Among 11 crystals of three elements, one with a Young's modulus of 56 GPa, within 10 GPa, was sought. Candidates were calculated one after another with LDA in GPAW. Values of mean nearest-neighbour distance for all candidates were available from earlier calculations and are tabulated below.

```
candidate         structure  mean nearest-neighbour distance (Å)
Cd2AgAu             Heusler                               2.8308
Na2Cd3Te4             P-43m                               2.8462
GaCuO2                 R-3m                               1.8657
YScN2                P4/mmm                               2.3138
BaPbO3     cubic perovskite                               2.2912
MgZnSn         half-Heusler                               2.7149
TiTaRh6               Fm-3m                               2.6881
MgNiAs         half-Heusler                               2.4498
HfAlNi2             Heusler                               2.5822
MgAgSn         half-Heusler                               2.7550
BaMg2Bi2              P-3m1                               3.0353
```

For crystals of three elements, earlier results indicated that the Young's modulus was mostly lower when the mean nearest-neighbour distance was larger. Candidates were picked on that basis. The search began with MgNiAs, which gave 123 GPa. Too high. A larger mean nearest-neighbour distance was sought, and HfAlNi2, at 2.5822 Å, gave 137 GPa. The result for HfAlNi2 moved away from the target, against the rule of thumb, so the mean nearest-neighbour distance was not all that counted. The search continued. Since the value exceeded the target, MgAgSn was chosen for its larger mean nearest-neighbour distance of 2.7550 Å. Its result was 71 GPa. A straight line through the two latest results set the target near a mean nearest-neighbour distance of 2.7943 Å, so Cd2AgAu, at 2.8308 Å, was calculated next. It gave 55 GPa. With this result inside the tolerance, the crystal was identified and no further candidates were examined. The search used four runs.